Pressure as a means of adjusting the density of RbPbCl3 (cubic perovskite)

The aim was to find the pressure that brings the density of RbPbCl3 (cubic perovskite) to 3.56 g/cm³, within 0.01 g/cm³. The calculations used PET-OMat-S in UPET. Only the settings 0, 0.5, 1 and 2 GPa can be computed.

The first run, at 2 GPa, gave 3.85 g/cm³. So far the result is too high. It is known that pressure raises the density. The search therefore moves to 0.5 GPa. There the value is 3.64 g/cm³. A straight line through the last two runs reaches the target at about -0.07 GPa. The nearest available setting is 0 GPa, which gave 3.56 g/cm³. This lies within the tolerance of the target value. No further runs are needed.